PBE calculations in VASP are used to find the pressure that gives NiSnPF (P4/mmm) a lattice parameter c of 4.479 Å. A result within 0.005 Å counts as a match. Only 0, 4, 8 and 12 GPa can be used as settings.

Starting at 8 GPa gives a value of 4.434 Å. The last result was too low. The choice of the next setting follows from the fact that pressure usually shortens the lattice parameters. That setting is 0 GPa. It yields 4.489 Å. The results at 0 GPa and 8 GPa bracket the target. 4 GPa lies between them and is tried next. The result is 4.462 Å. The target of 4.479 Å is bracketed by 0 GPa and 4 GPa. These are adjacent settings. Neither result lies within the tolerance. 0 GPa gives the closest value, 4.489 Å. On a straight line between the two, the target is reached at about 1.5 GPa.